Among 11 crystals that contain hafnium, the aim was to find one with a formation energy of -1.196 eV/atom within 0.100 eV/atom. The formation energy was calculated for one candidate at a time with PBE+rVV10L in VASP. For each candidate, the mean nearest-neighbour distance was already available from earlier calculations and is listed here.

```
candidate  structure  mean nearest-neighbour distance (Å)
HfMo2N3        P-3m1                                2.183
Hf2N2O        Cmc2_1                                1.983
HfTiSe4         Imma                                2.597
HfSi5N8          I-4                                1.764
HfSnO4         P-4m2                                2.050
Sr2HfTiO6       P4mm                                2.145
HfRu2N3        P-3m1                                2.158
HfNbO4         P-4m2                                2.063
Hf3Ge4Sn       P-43m                                2.654
Hf2NbWGe8       Pmmm                                2.788
HfPbO3          P4mm                                2.153
```

Earlier results for crystals that contain hafnium showed that those with a larger mean nearest-neighbour distance mostly had a higher formation energy. This guided the choice of candidates.

The search began with HfNbO4, which gave -2.935 eV/atom. The next candidate, HfTiSe4, was chosen for its larger mean nearest-neighbour distance of 2.597 Å, because the previous value was too low. It gave -1.199 eV/atom. This crystal met the requirement, and the search ended after two runs.